**Search over shear strain between [1-100] and [0001] for a set minimum direct gap of Ga3As2P (P3m1)**

The minimum direct gap of Ga3As2P (P3m1) should come to 0.675 eV (tolerance 0.004 eV). The shear strain between [1-100] and [0001] is varied, and each setting is calculated with WC in Quantum ESPRESSO. The crystal structures were relaxed beforehand with PBEsol. We can set up runs at 0, +1.12, +2.25 and +3.38 % and at no other setting.

Starting at 0 %, the calculation gives 0.690 eV.
First run used the outermost setting, and the value was too high. That leaves settings on one side only. Next: +2.25 %, which gives 0.642 eV.
The last two runs, joined by a straight line, put the target near +0.7 %. Next is +1.12 %, the nearest available, with 0.673 eV.
That is within the tolerance of the target, so the search stops here.